## Search for a target density among crystals that contain chlorine

Calculations with PBE in VASP 6.6.1 are used to find which of 10 crystals that contain chlorine has a density of 3.7 g/cm³ to within 0.2 g/cm³, treating one candidate at a time.

For all candidates, the mean atomic mass is available beforehand, as listed below.

```
candidate   structure  mean atomic mass (u)
Li2LuSe2Cl     P4/mmm                  63.7
W2Cl3           P-6m2                  94.8
ZrCl5           P-43m                  44.7
Be2Cl          P6/mmm                  17.8
Al2Cl              P1                  29.8
Cs2Cl          rutile                 100.4
ZrHCl4          F-43m                  39.0
Ni2Cl          P6/mmm                  50.9
ReCl           P4/nmm                 110.8
AgPdCl3      P6_3/mmc                  64.1
```

Among crystals that contain chlorine, earlier results indicate that a higher mean atomic mass mostly goes with a higher density. The search uses this as a guide.

The first crystal taken up is ReCl, and its density is found to be 11.5 g/cm³. To bring the result down, a candidate with a lower mean atomic mass is needed. The next calculation is for Al2Cl, with a mean atomic mass of 29.8 u, and gives 2.0 g/cm³. From the last two results, a straight line gives a mean atomic mass of about 44.3 u as the estimate for the target. The candidate closest to it among those remaining is ZrCl5 (44.7 u), for which the calculation gives 1.5 g/cm³. Against the expected tendency, ZrCl5 takes the result further from the target. The mean atomic mass evidently does not determine the outcome alone, and the search goes on. Since the value falls short of the target, the next candidate should have a higher mean atomic mass. The calculation for AgPdCl3, whose mean atomic mass is 64.1 u, gives 4.5 g/cm³. Joining the last two results by a straight line places the target near a mean atomic mass of 58.9 u. Among the candidates left, Li2LuSe2Cl (63.7 u) is the closest, and its calculation yields 3.8 g/cm³. This satisfies the tolerance, so the crystal is the one sought. The search required five runs in total.